The question is which strain along [100] under uniaxial stress brings the volume per atom of Ga3InSbN3 (Pmm2) to 16.062 Å³, with a tolerance of 0.008 Å³. It is answered with MACE-MPA-0 calculations in MACE 0.3.16. The available settings are limited to -0.8, 0, +0.8 and +1.6 %.

The search begins at 0 %, which gives 16.002 Å³. The value so far is too low. Since stretching a crystal usually gives it more volume, the next setting is +1.6 %, which gives 16.109 Å³. A linear estimate based on the last two runs gives roughly +0.90 %. The next run uses +0.8 %, nearest to that, and yields 16.057 Å³. With this result the target of 16.062 Å³ is met within the tolerance, after three runs in total.